Which of 14 crystals of four elements has a minimum direct gap of 1.378 eV, within 0.100 eV? I calculated the minimum direct gap with PBEsol in VASP 6.6.1, one candidate at a time.

Values of the mean nearest-neighbour distance from earlier calculations are available for all candidates. They are listed here.

| candidate | mean nearest-neighbour distance (Å) |
|---|---|
| Mg2Zn3PbTe6 (P3m1) | 2.7125 |
| Y2Al2GaN5 (R3m) | 1.9734 |
| HfTi2SiO8 (Pmmm) | 1.9038 |
| ScSbTe2Se (Cm) | 2.8201 |
| Lu2TaNbO8 (C2) | 1.9534 |
| Ga7SbAs2P4 (Cm) | 2.3843 |
| ZnCu2SiSe4 (I-42m) | 2.3512 |
| HfSnSO2 (P4/mmm) | 2.3027 |
| BaTaSbO6 (P312) | 2.0793 |
| Sr2ZnWO6 (P2_1/c) | 2.0584 |
| MgScNO (P4/mmm) | 2.1792 |
| ScAgPt3O8 (R3m) | 2.0451 |
| Al3GaSb2As2 (Cmm2) | 2.5282 |
| YSc2Al2N5 (R-3m) | 2.1716 |

For crystals of four elements, earlier results indicate that a larger mean nearest-neighbour distance mostly goes with a smaller value of minimum direct gap, and I chose the candidates with this in mind. The first candidate is Lu2TaNbO8, and its minimum direct gap comes out as 3.763 eV. That is too high, so I turned next to a crystal with a larger mean nearest-neighbour distance: Al3GaSb2As2, whose mean nearest-neighbour distance is 2.5282 Å. It gives 0.433 eV. The linear estimate from the last two results is a mean nearest-neighbour distance of about 2.3651 Å. Among the remaining crystals, ZnCu2SiSe4 with 2.3512 Å is nearest, and its result is 0.382 eV. The rule of thumb failed for ZnCu2SiSe4, whose result moved away from the target. The mean nearest-neighbour distance is not the only factor, so I went on with the search. Since the result is too low, the next candidate has a smaller mean nearest-neighbour distance. I chose BaTaSbO6 (2.0793 Å), which gives 2.706 eV. A straight line through the last two results puts the target at a mean nearest-neighbour distance of about 2.2347 Å. Of the remaining candidates, MgScNO comes closest (2.1792 Å), and it gives 0.755 eV. A straight line through the last two results puts the target at a mean nearest-neighbour distance of about 2.1473 Å. Of the remaining candidates, YSc2Al2N5 comes nearest, at 2.1716 Å. It gives 1.320 eV. This is the crystal sought, with a value that matches 1.378 eV within the tolerance.